**A density of states near the Fermi level to order: choosing from crystals of four elements**

My aim was a crystal with a density of states near the Fermi level of 0.130 states/eV per atom, within 0.020 states/eV per atom, chosen from 8 crystals of four elements. I calculated each candidate's density of states near the Fermi level in turn with AM05+SOC in VASP. The structures themselves come from an earlier relaxation with r2SCAN.

Here is the mean atomic mass of each candidate, known in advance:

<table>
<tr><th>candidate</th><th>mean atomic mass (u)</th></tr>
<tr><td>V3Al2WC2 (P3m1)</td><td>52</td></tr>
<tr><td>V3Ga2WC2 (P3m1)</td><td>63</td></tr>
<tr><td>AlGa3PN3 (P3m1)</td><td>39</td></tr>
<tr><td>ScTaZnPt (P4mm)</td><td>122</td></tr>
<tr><td>LuTaZnPt (P4mm)</td><td>154</td></tr>
<tr><td>V3WSi2C2 (P3m1)</td><td>52</td></tr>
<tr><td>AlIn3PN3 (P3m1)</td><td>56</td></tr>
<tr><td>AlSb3PN3 (P3m1)</td><td>58</td></tr>
</table>

For crystals of four elements, earlier results show a clear tendency: a higher mean atomic mass mostly comes with a higher density of states near the Fermi level. I let this guide the choice.

1. I started with LuTaZnPt, which gives 0.708 states/eV per atom.
2. That is too high, so next comes a crystal with a lower mean atomic mass: AlSb3PN3, with 58 u. It gives 0.130 states/eV per atom.

This crystal fits the target of 0.130 states/eV per atom, and I stopped there after two runs.